## The biaxial strain in the (001) plane that gives Pb3SeS2 (I4/mmm) a chosen mean nearest-neighbour distance

The aim is to find the biaxial strain in the (001) plane at which the mean nearest-neighbour distance of Pb3SeS2 (I4/mmm) reaches 2.978 Å, within 0.001 Å. Calculations with SevenNet-l3i5 in SevenNet 0.13.0 answer this. The set of possible settings was limited to 0, +0.8, +1.6 and +2.4 %.

The first run, at 0 %, gives 2.992 Å.

Since the first setting lies at one end of the range, a result that is too high leaves only one side open. The search moves to +1.6 %. This run gives 2.986 Å.

The direction was right, but the step was too small. A run at +2.4 % goes further and yields 2.978 Å.

The tolerance is met, and the search stops after three runs.